To find which of 12 crystals that contain hafnium has a mean nearest-neighbour distance of 1.972 Å within 0.030 Å, I calculated the mean nearest-neighbour distance for one candidate at a time with PBEsol in SIESTA 5.4.2. The table below gives the known mean atomic mass of each candidate.

| candidate | structure | mean atomic mass (u) |
|---|---|---|
| HfAu4S4 | I-42m | 121.62 |
| Hf3TiCN3 | I4mm | 79.67 |
| ZrHf3O8 | Cmmm | 62.89 |
| HfSO | P2_13 | 75.52 |
| HfTiN2 | P4/mmm | 63.59 |
| Hf6AlBSb | P-6 | 136.72 |
| Hf3SnO8 | C2/m | 65.18 |
| Hf6AlC7 | R-3m | 84.43 |
| HfNbV2N4 | P3m1 | 53.66 |
| Hf2Pd | I4/mmm | 154.47 |
| HfSiO4 | F-43m | 45.10 |
| Ba2HfO4 | I4/mmm | 73.88 |

For crystals that contain hafnium, previous results suggest that the mean atomic mass and the mean nearest-neighbour distance tend to rise together. So a candidate with a higher mean atomic mass is likely to have a larger mean nearest-neighbour distance as well.

I started with HfTiN2, which gives 2.190 Å. The result is above the target, so I moved to a crystal with a lower mean atomic mass, namely HfSiO4 (45.10 u). That gives 1.682 Å. The linear estimate through the last two runs is a mean atomic mass near 55.66 u. The best match left is HfNbV2N4, with 53.66 u, giving 2.119 Å. Here is where things stand after three runs: no match. The rule we searched by, together with what the runs gave, puts the mean atomic mass of the wanted crystal somewhere from 45.10 u to 53.66 u. None of the remaining untried candidates sits in that range. Of everything computed, HfNbV2N4 came nearest, with 2.119 Å.